Selecting from point defects in crystals that contain selenium by change in volume per atom

Which of 12 point defects in crystals that contain selenium has a change in volume per atom of -0.92 %, to within 0.20 %? We calculate the change in volume per atom with r2SCAN+D3(BJ) in VASP 6.6.1, one candidate at a time. The distance to the site's neighbours of each candidate is known from earlier calculations and is listed below.

\begin{tabular}{lrrr}
\hline
candidate & crystal structure & defect & mean distance to neighbours (Å) \\
\hline
In2TeSe & P6\_3mc & Si-doped, cell of 32 atoms & 2.4290 \\
W4Te3Se5 & Cm & 20\% P & 2.3851 \\
NbWSe4 & P-6m2 & 25\% Bi & 3.0732 \\
Mg2Al2Se5 & P-3m1 & In-doped, cell of 36 atoms & 2.5816 \\
HfSeS & P-6m2 & Te-doped, cell of 24 atoms & 2.8683 \\
Pt3Se5S & Cm & Sb-doped, cell of 27 atoms & 2.6481 \\
WSeS & P6\_3mc & N-doped, cell of 24 atoms & 2.0061 \\
ZrPtTeSe3 & P3m1 & Sb-doped, cell of 24 atoms & 2.6330 \\
SnSe2 & CdI2 type & Ca-doped, cell of 27 atoms & 2.8647 \\
Ta2Se & P4/nmm & W-doped, cell of 24 atoms & 3.0021 \\
TaSnSeS3 & Pm & Ga-doped, cell of 24 atoms & 2.5566 \\
ZrHfSeS3 & P3m1 & Bi-doped, cell of 24 atoms & 3.0106 \\
\hline
\end{tabular}

We let earlier results for point defects in crystals that contain selenium guide the choice. In those, a larger distance to the site's neighbours mostly came with a larger change in volume per atom.

1. Our first candidate, Te-doped HfSeS, has a change in volume per atom of 1.48 %.
2. The value lies above the target. Moving to a smaller distance to the site's neighbours, we calculate Ga-doped TaSnSeS3, whose distance to the site's neighbours is 2.5566 Å, and get -1.79 %.
3. By a straight-line estimate, we want a distance to the site's neighbours of about 2.6395 Å. The remaining candidate closest to this is Sb-doped ZrPtTeSe3, at 2.6330 Å, and it gives -1.42 %.
4. The last two results, joined by a straight line, reach the target at a distance to the site's neighbours of roughly 2.7362 Å. Sb-doped Pt3Se5S, with 2.6481 Å, is the nearest candidate left, and its result is -1.07 %.

The search is finished, since this crystal comes close enough to -0.92 %. It took four runs.